## A target formation energy among crystals of space group Cm

We screen 17 crystals of space group Cm for a formation energy of -2.979 eV/atom, with a tolerance of 0.100 eV/atom. Each calculation uses MACE-MPA-0+D3(BJ) in MACE and treats a single candidate.

Known values of the mean nearest-neighbour distance, from earlier calculations, are listed for each candidate in the table.

```
candidate,mean nearest-neighbour distance (Å)
In6Se5S,2.63
Y2Bi2Te3Se3,2.93
Al4Ga4PN7,1.93
Al3Ga3P5N,2.21
ZrHf2GeO8,1.98
AlGa3In2Sb5As,2.62
GeSnBi4Te8,3.03
NaLaZr2O6,2.14
Al8Se7S,2.42
Al2GaIn2As5,2.48
Al5InAs6,2.46
AlGaInSb3,2.67
LuGa3O6,1.90
La4S5O,2.67
YAl2InO6,1.86
Al3SbAsP,2.42
Lu4S5O,2.47
```

Earlier results for crystals of space group Cm show that a larger mean nearest-neighbour distance mostly goes with a higher formation energy. This trend guides the choice of candidates.

Our first candidate, AlGaInSb3, yields -0.074 eV/atom. This exceeds the target. The next candidate has a smaller mean nearest-neighbour distance. We choose YAl2InO6, with 1.86 Å, which yields -2.958 eV/atom. This crystal is therefore the one sought, and the search ends.